Aim of this experiment: find, among 11 crystals of space group P4/mmm, one with an effective electron mass of 0.235 mₑ (tolerance 0.010 mₑ). Method: revTPSS in VASP, one candidate after the other. The calculations used structures that had first been relaxed with r2SCAN.

Earlier calculations already give the minimum direct gap for every candidate. These values are collected in the following table.

```json
[
  {"candidate": "SrMgSe2", "minimum direct gap (eV)": 1.2},
  {"candidate": "Ba2TiPbO6", "minimum direct gap (eV)": 1.4},
  {"candidate": "KLaSn2O6", "minimum direct gap (eV)": 2.3},
  {"candidate": "SrCaZr2O6", "minimum direct gap (eV)": 3.8},
  {"candidate": "BaSn2PbO6", "minimum direct gap (eV)": 2.1},
  {"candidate": "CaMgS2", "minimum direct gap (eV)": 2.5},
  {"candidate": "NaLaZr2O6", "minimum direct gap (eV)": 3.4},
  {"candidate": "K2TaSbO6", "minimum direct gap (eV)": 1.7},
  {"candidate": "SrCaHf2O6", "minimum direct gap (eV)": 4.1},
  {"candidate": "NaLaSi2O6", "minimum direct gap (eV)": 4.2},
  {"candidate": "BaCaSn2O6", "minimum direct gap (eV)": 2.2}
]
```

To guide the choice, we rely on a trend seen in earlier results for crystals of space group P4/mmm: where the minimum direct gap is larger, the effective electron mass is mostly larger as well. We begin with SrMgSe2. Result: 0.139 mₑ. Since we are below the target, we move to a larger minimum direct gap. BaSn2PbO6, at 2.1 eV, gives 0.233 mₑ. That meets the target of 0.235 mₑ, so the search stops with this crystal.